Among 10 point defects in crystals that contain niobium, one with a change in volume per atom of -0.778 % is sought. The tolerance is 0.100 %. Calculations run one by one with the unnamed code and PBE+D3(BJ).

Each candidate has a distance to the site's neighbours from earlier calculations. These values are collected in the table.

```
candidate,crystal structure,defect,mean distance to neighbours (Å)
NbMoSeS3,P3m1,"P-doped, cell of 24 atoms",2.43
HfNbSnS6,P3m1,"Cl-doped, cell of 36 atoms",2.71
NbMo3Se8,P-6m2,"Sb-doped, cell of 48 atoms",2.74
NbSnSeS3,P3m1,"W-doped, cell of 24 atoms",2.49
NbMo3S8,Pmm2,6.25% P,2.42
HfNbS4,P-3m1,"Ta-doped, cell of 24 atoms",2.48
Nb2WMoS8,Pmm2,"Sb-doped, cell of 48 atoms",2.57
NbMoSe2S2,P-6m2,25% Cl,2.54
Ta3NbSeS7,P3m1,"Cl-doped, cell of 48 atoms",2.56
NbWS4,P-6m2,"Sc-doped, cell of 24 atoms",2.51
```

This search draws on earlier results for point defects in crystals that contain niobium. In those, the change in volume per atom was mostly larger when the distance to the site's neighbours was larger. The next candidate is chosen accordingly. The search starts with Cl-doped Ta3NbSeS7. The result is 0.137 %. The target is lower. Hence Ta-doped HfNbS4 is tried, whose distance to the site's neighbours is smaller at 2.48 Å. Its value is 0.134 %. The value is too high. The search moves to a smaller distance to the site's neighbours. For NbMo3S8 with 6.25% P, with 2.42 Å, the result is -0.831 %. With this result the search is complete after three runs. This crystal is the answer.